### Ag7Au2Sn3 (Amm2) and the share of Sn replaced by In needed for a target density

This search asks which share of Sn replaced by In gives Ag7Au2Sn3 (Amm2) a density of 11.32 g/cm³, to within 0.02 g/cm³. Each step is a PBEsol calculation in VASP. We can compute the crystal only at 0, 33.3, 66.7 and 100 %.

The first run, at 0 %, gives 11.08 g/cm³.

The search starts at an extreme setting, and the value there is too low. That leaves only one direction to go. Setting 33.3 % comes next and yields 11.19 g/cm³.

A straight line through the last two runs reaches the target at about 73 %. The nearest available setting is 66.7 %, and it gives 11.28 g/cm³.

That step helped but fell short, and the next run goes further, to 100 %, yielding 11.40 g/cm³.

Between 66.7 % and 100 %, which are adjacent settings, the result passes through 11.32 g/cm³ somewhere, but neither setting lands close enough. 66.7 % gets nearest, at 11.28 g/cm³. A straight-line estimate places the crossing at about 78 %.